For 8 crystals that contain rhodium I look for an elastic constant C12 of 142.28 GPa, allowing 2.00 GPa. The elastic constant C12 is calculated in CP2K 2026.2 with PBE, one candidate after another. I list the formation energy of each candidate as found in earlier calculations.

| candidate | formation energy (eV/atom) |
|---|---|
| YRh (CsCl type) | -0.86 |
| Al2CuRh (Heusler) | -0.61 |
| Al3RhN (Pm-3m) | -0.48 |
| NbRh3 (Cu3Au type) | -0.53 |
| Al2NiRh (P4/mmm) | -0.84 |
| TaRh6W (P4/mmm) | -0.41 |
| RhRu3N (Pm-3m) | 0.29 |
| Al2CuRh (P4/mmm) | -0.64 |

Earlier results for crystals that contain rhodium show that those with a higher formation energy mostly have a higher elastic constant C12, and I use this to guide the choice. Beginning with NbRh3, I get 176.99 GPa. Too high. I therefore pick YRh, whose formation energy is lower at -0.86 eV/atom, and obtain 87.11 GPa. A linear estimate from the last two results places the target near a formation energy of -0.66 eV/atom. The closest remaining candidate is Al2CuRh (P4/mmm) (-0.64 eV/atom). It gives 119.86 GPa. To bring the value up I take Al2CuRh (Heusler), whose formation energy of -0.61 eV/atom is higher. It yields 142.14 GPa. The search is complete after four runs, since this is the crystal sought.